Question: at which number of layers does the band gap of WS2 (P6_3/mmc) reach 2.0 eV, within 0.1 eV? I answer it with PBE calculations in PySCF 2.15.1. I did not relax the structures with the method used for these numbers. They were relaxed with PBE+D3(BJ) first. I can only run the calculations at 1, 2, 3 and 4 layers.

At 3 layers the first run gives 1.2 eV.

The value is below the target, but one point is not enough to know which way to go. At 1 layer I get 2.0 eV. Close enough to 2.0 eV. I stop the search after two runs.